Goal: find among 17 crystals that contain titanium one with a density of 8.092 g/cm³ within 0.200 g/cm³. Candidates are calculated one after another using PBEsol in Quantum ESPRESSO 7.5.

Already available for all candidates: the mean atomic mass.

\begin{tabular}{lrr}
\hline
candidate & structure & mean atomic mass (u) \\
\hline
SrTiAl2O6 & P4/mmm & 28.5 \\
Ti3Nb2WN6 & Cmmm & 49.8 \\
Ca2TiGeN4 & I-4 & 32.1 \\
TiSiGe & P2/c & 49.5 \\
TiZn2 & P6\_3/mmc & 59.5 \\
ZrTi2CN2 & P3m1 & 37.8 \\
ZrTiGe2O6 & I4mm & 38.0 \\
HfTi3CN & Amm2 & 58.0 \\
Ti3AlN4 & Pm-3m & 28.3 \\
TiZnPd2 & Heusler & 81.5 \\
TiTaSiGe & Pmm2 & 82.4 \\
Ti3SiB2 & P6\_3/mmc & 32.2 \\
LaYTi2O6 & Fm-3m & 42.0 \\
Ti2MnIr & P4/mmm & 85.7 \\
Mg2TiO4 & spinel & 22.9 \\
TiTaAlC & P-6m2 & 67.0 \\
Ti3GeO8 & Cmmm & 28.7 \\
\hline
\end{tabular}

For crystals that contain titanium, earlier results link mean atomic mass and density. A higher mean atomic mass mostly means a higher density. The next candidate is chosen on that basis.

Starting candidate: TiSiGe, with 5.624 g/cm³. The result is below the target. TiZnPd2 has a higher mean atomic mass (81.5 u) and is tried next. It gives 9.379 g/cm³. The two latest results on a straight line point to a mean atomic mass near 70.5 u. Of the remaining crystals, TiTaAlC is closest, with 67.0 u. It gives 8.061 g/cm³. The target was 8.092 g/cm³. This crystal meets it. No further candidates are needed.